At which pressure does the shear modulus of MgS (rock salt) come to 82.85 GPa within 2.00 GPa? This was determined from a series of PET-OMAD-S calculations performed with UPET 0.3.1. Runs are available at 0, 5, 10 and 15 GPa and at no other settings.

At 0 GPa, the calculated value is 54.17 GPa. Since the first run was made at an extreme setting and the value obtained was too low, the remaining settings all lie on one side. Of these, 5 GPa is the next, and it gives 65.86 GPa. The last two values, joined by a straight line, point to about 12.3 GPa. Since 10 GPa is the closest available setting, it was used next and gives 72.94 GPa. A linear estimate based on the last two points places the target near 17.0 GPa. We therefore ran at 15 GPa, the closest setting available, and obtained 84.19 GPa. This meets the target within the tolerance, and the search is therefore complete.